# Candidate search for a specified formation energy among crystals of space group P1 that contain selenium

Calculations with r2SCAN+D3(BJ) in the unnamed plane-wave code were run on one candidate at a time to find which of 10 crystals of space group P1 that contain selenium had a formation energy of -0.659 eV/atom, within 0.050 eV/atom.

Values of mean nearest-neighbour distance for each candidate, taken from earlier calculations, were as follows.

| candidate | mean nearest-neighbour distance (Å) |
|---|---|
| GaAg2BSeS3 | 2.1428 |
| TaMo4Se10 | 2.5279 |
| BeCu2GeTe3Se | 2.3797 |
| GaAg2BSe3S | 2.1764 |
| GeSn3Se2S6 | 2.3510 |
| GaIn2Se3 | 2.5115 |
| BeCu2GeTeSe3 | 2.3185 |
| Zr4Se3S5 | 2.5813 |
| Zr4Se5S3 | 2.6286 |
| Ge3SnSe2S6 | 2.2594 |

Earlier results for crystals of space group P1 that contain selenium showed that those with a larger mean nearest-neighbour distance mostly had a lower formation energy. This guided the choice of candidates.

The search began with GeSn3Se2S6, whose formation energy came out as -0.456 eV/atom.

Since the last result exceeded the target, BeCu2GeTe3Se was tried next, as its mean nearest-neighbour distance of 2.3797 Å was larger. It gave -0.230 eV/atom.

The result for BeCu2GeTe3Se moved away from the target, against the rule of thumb, so mean nearest-neighbour distance was not all that counted. The search continued. Being too high, the value called for a crystal with a larger mean nearest-neighbour distance. GaIn2Se3, at 2.5115 Å, was chosen and gave -0.664 eV/atom.

This crystal was accepted as the one sought, which ended the search.